Which share of Mg replaced by Zn gives MgF2 (P4_2/mnm) a density of 3.667 g/cm³, within 0.090 g/cm³? We answer this with r2SCAN calculations in the unnamed code. Here the calculation accepts only a few settings, namely 0, 25, 50, 75 and 100 %.

At 75 %, our first run yields 4.535 g/cm³. Too high. With only one run we lack a direction, so we calculate at 100 % and find 4.963 g/cm³. A linear estimate from the last two runs points to about 24 %. We run at 25 %, the closest setting we have, and get 3.644 g/cm³. The result matches 3.667 g/cm³ within the tolerance, which ends the search.